The task was to find the strain along [001] under uniaxial stress at which the uniaxial stress of Ga2CdTe4 (I-4) reached −0.378 GPa, within 0.040 GPa. This was answered with calculations using PBE in SIESTA 5.4.2. Calculations were possible only at -1.5, -0.75, +0.75 and +1.5 %, so the search was restricted to these settings.

A first run was made at −0.75 %. It gave −0.187 GPa.

Because more stretching needs more tensile stress, a value that was too high pointed towards −1.5 %. The run at −1.5 % gave −0.381 GPa. That result was close enough to −0.378 GPa, so the search stopped after two runs.